Which of 13 crystals that contain phosphorus has a band gap of 2.4 eV, within 0.1 eV? To find out, we calculate the band gap with PBEsol in Quantum ESPRESSO, one candidate at a time. The structures themselves come from an earlier relaxation with r2SCAN, not from the method used for the properties. To guide the search, we can use the mean atomic mass of each candidate, which is already known and given in the table.

```
candidate    structure  mean atomic mass (u)
AlInAsP         Pmn2_1                  61.9
GaP           wurtzite                  50.3
Al2InP3           Pmm2                  43.6
In2PTe            Imma                  97.1
InP           wurtzite                  72.9
Al4In2As3P3         Cm                  54.6
ZnGeP2           I-42d                  50.0
In2AsP              Cm                  83.9
B6P               R-3m                  13.7
AlIn3P2N2         Cmm2                  57.7
AlGa2As2P           Pm                  57.9
AlInP2             R3m                  50.9
BP            wurtzite                  20.9
```

A useful guide here comes from earlier results for crystals that contain phosphorus. In these, a higher mean atomic mass is mostly found together with a smaller band gap, and we chose candidates accordingly.

First we calculate GaP, which gives 1.3 eV. The result is below the target. Following the rule of thumb, we turn to a lower mean atomic mass and try BP (20.9 u), which gives 0.9 eV. The result for BP does not fit the rule of thumb, since it lies further from the target than before. More than the mean atomic mass must play a part, so we keep searching. We need to bring the value up, so the next crystal should have a lower mean atomic mass. We pick B6P (13.7 u) and get 2.4 eV. That matches the target of 2.4 eV, and so this crystal is the one sought. The search took three runs in total.